Search among crystals that contain arsenic for a specified minimum direct gap

The aim is to identify which of 13 crystals that contain arsenic has a minimum direct gap of 0.84 eV, within 0.06 eV. The minimum direct gap is calculated for one candidate at a time with WC in SIESTA 5.4.2. Prior to these calculations, the structures had been relaxed using r2SCAN.

The mean atomic mass of each candidate is already known and is listed below.

\begin{tabular}{lrr}
\hline
candidate & structure & mean atomic mass (u) \\
\hline
B3As2P & Imm2 & 35.54 \\
Mg3As2 & Pn-3m & 44.55 \\
Al3GaIn2As3P3 & Cm & 58.17 \\
AlGaIn2As4 & Cm & 78.25 \\
Ga5As3P2 & Imm2 & 63.53 \\
CuPbAsO4 & P-1 & 58.52 \\
Ga5As4P & Imm2 & 67.93 \\
Sr3As4 & Fdd2 & 80.36 \\
Al2In4As5P & P3m1 & 76.57 \\
Al2Ga3InAs6 & Cm & 68.96 \\
Al2In2AsP3 & R3m & 56.43 \\
SrMg2As2 & P-3m1 & 57.21 \\
ZnSnAsP & Cc & 72.50 \\
\hline
\end{tabular}

Earlier results for crystals that contain arsenic show that those with a higher mean atomic mass mostly have a smaller minimum direct gap. This is used to guide the choice of candidates. The search begins with Al2In2AsP3, giving 0.95 eV. Since the value was above the target, CuPbAsO4 was tried next, with a higher mean atomic mass of 58.52 u. The result was 2.11 eV. The value obtained for CuPbAsO4 runs counter to the rule of thumb, indicating that the mean atomic mass is not all that matters. The search is therefore continued. As the last result is too high, Sr3As4, with a higher mean atomic mass (80.36 u), was calculated next and gave 0.85 eV. The target of 0.84 eV is thereby met within the tolerance, and this crystal is identified as the one sought.